For Si2GeC (P3m1), the aim is a mean nearest-neighbour distance of 2.0321 Å, within 0.0010 Å. The strain along [0001] under uniaxial stress is varied, and each setting is calculated with LAK in VASP. No settings other than -3.6, -2.4, -1.2 and 0 % can be run.

The initial run is made at 0 % and gives 2.0548 Å. Because stretching a crystal usually moves its atoms apart, the search can respond to a value that is too high in a definite way. It continues with -1.2 %. That run gives 2.0472 Å. A straight line through the last two runs reaches the target at about -3.6 %. The nearest available setting is -3.6 %, which gives 2.0323 Å. The target of 2.0321 Å is thus met within the tolerance. The search ends after three runs.

The complete sequence of runs is given in the table that follows.

```
strain (%)  mean nearest-neighbour distance (Å)
0                                        2.0548
-1.2                                     2.0472
-3.6                                     2.0323
```